The aim is to find the share of Ti replaced by Nb that brings the density of states near the Fermi level of TiC (rock salt) to 0.356 states/eV per atom within 0.010 states/eV per atom. We calculate this with PBEsol in VASP. We compute this quantity only at 0, 33.3, 66.7 and 100 %.

Starting at 0 %, we obtain a value of 0.161 states/eV per atom. Because the first run sits at an extreme setting and its value falls short of the target, every remaining candidate lies on one side. The next run uses 33.3 % and yields 0.273 states/eV per atom.

The straight line through the two most recent points crosses the target at roughly 58 %. Running at 66.7 %, as close as the settings allow, gives 0.324 states/eV per atom. From a linear estimate, the target lies at about 88 %. The nearest setting we can use is 100 %, and it yields 0.360 states/eV per atom. This run satisfies the tolerance and completes the search.